### Tuning the band gap of CdSn5O6 (single layer) by biaxial strain in its plane

The target is a band gap of 1.68 eV for CdSn5O6 (single layer), with a tolerance of 0.01 eV. The biaxial strain in its plane is varied between runs, each calculated with WC in GPAW 26.7.0. Structural relaxation preceded the calculations and was carried out with r2SCAN. At settings other than -1.6, -0.8, 0, +0.8 and +1.6 %, no runs could be done.

The search begins at 0 %, where the result is 1.54 eV. Being too low, the result calls for a change of setting whose direction is not yet known. The run at -0.8 % gives 1.46 eV. A straight line fitted through the two latest points meets the target near +1.40 %. The closest setting available, +1.6 %, yields 1.68 eV. The deviation from the target is now within the tolerance, and the search is concluded.